At which pressure does the maximum zone-centre phonon frequency without LO shift of GeO (P4/nmm) reach 520 cm⁻¹, within 1 cm⁻¹? This question is answered by calculations with LDA in CP2K. Only the settings 0, 0.5, 1 and 1.5 GPa can be used in the calculations.

We begin at 0 GPa and obtain 512 cm⁻¹.

An extreme setting was tried first. Its result falls short of the target, which leaves settings on one side only. Next: 1 GPa, with 520 cm⁻¹.

Since this is within the tolerance, the search is complete.